We had 15 crystals of space group P3m1 that contain sulfur and wanted one with a band gap of 1.728 eV, give or take 0.080 eV. Each candidate took its own MS2 calculation in GPAW, one after the other. Before any of this, the crystal structures had been relaxed with PBE.

This was the mean atomic mass we already knew for each candidate:

```
candidate  mean atomic mass (u)
MgCd2SeS2                  65.4
CuInS2                     60.6
Cd2SnSeS2                  81.1
ZnCdSeS                    72.2
ZnCd2SeS2                  72.2
ZnHg2S3                    93.8
BeCd2SeS2                  62.8
MgZnCdS3                   49.7
Cd2HgSeS2                  94.8
Zn2SeS                     60.4
Cd2SeS                     84.0
Mg2ZnS3                    35.0
ZnCd3S4                    66.4
Mg3TeSeS                   51.9
Zn4SeS3                    54.6
```

Earlier work on crystals of space group P3m1 that contain sulfur had shown that a higher mean atomic mass mostly meant a smaller band gap, so we chose accordingly. First up was MgCd2SeS2. Its band gap was 1.388 eV. The value was too low. Next came CuInS2, a crystal with a lower mean atomic mass (60.6 u), and it gave 0.000 eV. Against the rule, CuInS2 ended up further from the target, a reminder that mean atomic mass was not everything. We carried on. With the result below the target, we chose Mg2ZnS3, which had a lower mean atomic mass at 35.0 u, and got 2.967 eV. From the last two results, a straight line gave about 45.7 u as the mean atomic mass to aim for. Among the remaining crystals MgZnCdS3 was closest, at 49.7 u, and it gave 2.051 eV. A straight line through the last two results put the target at a mean atomic mass of about 54.9 u. Of the crystals left, Zn4SeS3 came nearest, with 54.6 u, and it gave 1.813 eV. The linear estimate from the last two results gave a mean atomic mass of about 56.4 u for the target. Nearest among the rest was Zn2SeS, at 60.4 u, with a result of 1.731 eV. That matched the target of 1.728 eV, and the search ended after six runs.